At what pressure does GaB2AsN2 (P3m1) reach a lattice parameter a of 3.076 Å, to within 0.003 Å? Calculations with PBE in VASP answer this. The runs are restricted to 0, 2.5, 5, 7.5 and 10 GPa. No other settings can be used.

A first calculation at 2.5 GPa yields 3.092 Å. So far the result is too high, and we know that pressure usually shortens the lattice parameters. That points to 5 GPa as the next setting. It gives 3.077 Å. This meets the target of 3.076 Å within the tolerance, so no further runs are needed.